A search of crystals that contain manganese for a specified elastic constant C13

Which of 14 crystals that contain manganese has an elastic constant C13 of 28.43 GPa, within 5.00 GPa? We calculated the elastic constant C13 with MACE-MPA-0 in MACE, one candidate at a time. Earlier calculations provide the volume per atom for all candidates, as summarised below.

<table>
<tr><th>candidate</th><th>structure</th><th>volume per atom (Å³)</th></tr>
<tr><td>MnPtSn</td><td>P4_2/mmc</td><td>20.6</td></tr>
<tr><td>Li3LaMn2</td><td>P6/mmm</td><td>18.9</td></tr>
<tr><td>MnNi6Pt</td><td>P4/mmm</td><td>11.8</td></tr>
<tr><td>MnFe4CoNi2</td><td>P4/mmm</td><td>11.5</td></tr>
<tr><td>Mn2CoCuSb2</td><td>P-4m2</td><td>17.7</td></tr>
<tr><td>TiMnCu2S4</td><td>I-42m</td><td>19.6</td></tr>
<tr><td>MnSbO3</td><td>R3m</td><td>13.3</td></tr>
<tr><td>TaMn4Al8</td><td>I4/mmm</td><td>14.0</td></tr>
<tr><td>Mn5Co3Pt2</td><td>P4/mmm</td><td>13.2</td></tr>
<tr><td>Y2MnCoO6</td><td>P-6m2</td><td>12.9</td></tr>
<tr><td>MnCdAsI</td><td>P3m1</td><td>26.3</td></tr>
<tr><td>MnFe2Ni</td><td>P4/mmm</td><td>11.2</td></tr>
<tr><td>Mn2Ni9Pt</td><td>P4/mmm</td><td>11.7</td></tr>
<tr><td>KMn2As2</td><td>I4/mmm</td><td>21.3</td></tr>
</table>

Earlier results establish a tendency within crystals that contain manganese: those with a larger volume per atom mostly have a lower elastic constant C13. The candidates were chosen with this in mind. The search started with MnFe2Ni, whose elastic constant C13 comes out as 115.39 GPa. As the result exceeds the target, we turned to a crystal with a larger volume per atom, namely Li3LaMn2 (18.9 Å³), which yields 18.34 GPa. Linear estimation from the two most recent results points to a volume per atom of about 18.1 Å³. Among the remaining crystals, Mn2CoCuSb2, with 17.7 Å³, is closest and gave 59.18 GPa. The search concluded without a match. On the basis of the results obtained and the rule that guided the selection, the desired crystal should have a volume per atom between 17.7 Å³ and 18.9 Å³, but none of the untried candidates falls within this interval. The closest result was that of Li3LaMn2, at 18.34 GPa.